**Searching among crystals of space group P-4m2 for a set value of mean nearest-neighbour distance**

We look for a crystal among 13 crystals of space group P-4m2 whose mean nearest-neighbour distance is 2.736 Å, to within 0.030 Å. Each candidate is calculated in turn, using PBEsol in GPAW 26.7.0.

The known mean atomic mass of each candidate is given in the following table.

```
candidate      mean atomic mass (u)
MgMnTe2                        83.6
BiSbO4                         65.8
Nb2Co3Ru3                      83.2
NiPd2PtSi2                     87.1
ZnSnTe2                       109.8
AlGaIn2Sb2As2                  90.0
GaAu2Sn2Sb                    137.1
TaSiC2                         58.3
Al3Ga3Ag2                      63.2
Si3Ge                          39.2
Ga2AsP                         61.3
SiC3                           16.0
InAgS2                         71.7
```

Within crystals of space group P-4m2, the mean atomic masses and mean nearest-neighbour distances from earlier results mostly rise together. A higher mean atomic mass thus points to a larger mean nearest-neighbour distance. This guides which candidate is tried next.

Candidate one is InAgS2. Its calculated mean nearest-neighbour distance is 2.488 Å.

This is too low. A crystal with a higher mean atomic mass is next: NiPd2PtSi2, with 87.1 u. It gives 2.408 Å.

The result for NiPd2PtSi2 runs against the rule. Clearly mean atomic mass is not the only factor. To bring the value up I chose ZnSnTe2, whose mean atomic mass of 109.8 u is higher. Its result is 2.749 Å.

This is the crystal that was looked for. No further candidates need to be checked.